## Finding a crystal with a given effective electron mass among crystals of two elements

The aim is to find a crystal among 10 crystals of two elements whose effective electron mass is 0.35 mₑ, accurate to 0.01 mₑ. Candidates are run one at a time with AM05 in SIESTA 5.4.2.

The table below lists the band gap for each candidate, taken from earlier calculations.

| candidate | band gap (eV) |
|---|---|
| GeO2 (P6_222) | 2.80 |
| SiC (wurtzite) | 2.15 |
| Na2Te (antifluorite) | 2.14 |
| Li2Se (Pn-3m) | 2.53 |
| Al2O3 (C2/m) | 4.44 |
| BN (wurtzite) | 5.11 |
| PbTe (rock salt) | 0.81 |
| WO3 (P6/mmm) | 0.45 |
| AgBr (rock salt) | 0.88 |
| Ag2Se (Pn-3m) | 1.55 |

Previous results for crystals of two elements point to a trend: a larger band gap mostly comes with a larger effective electron mass. The search follows this trend.

A first calculation, for BN, yields an effective electron mass of 0.41 mₑ. Too high, then, so we look for a smaller band gap and pick GeO2 (2.80 eV). The result is 0.41 mₑ. This is above the target, so we move to a crystal with a smaller band gap, namely Na2Te (2.14 eV), which gives 0.22 mₑ. From a straight line through the last two results, the band gap we want is about 2.59 eV. The nearest remaining candidate is Li2Se (2.53 eV), giving 0.35 mₑ. The result meets the target of 0.35 mₑ, so this is the crystal we wanted.